I want to find the pressure at which TaNbO5 (P2_1/m) has a mean nearest-neighbour distance of 1.8875 Å, within 0.0006 Å. For this, I run PET-OMAD-S calculations in UPET. My calculations are restricted to the settings 0, 4, 8 and 16 GPa, so I cannot evaluate any value in between.

I begin with a run at 8 GPa and obtain 1.8817 Å. So far the value is too low. It is known that pressure usually brings the atoms closer together. I therefore choose 4 GPa as the next setting and obtain 1.8859 Å. I continue further in the same direction, to 0 GPa. The result is 1.8873 Å. That meets the target of 1.8875 Å within the tolerance, and the search ends after three runs.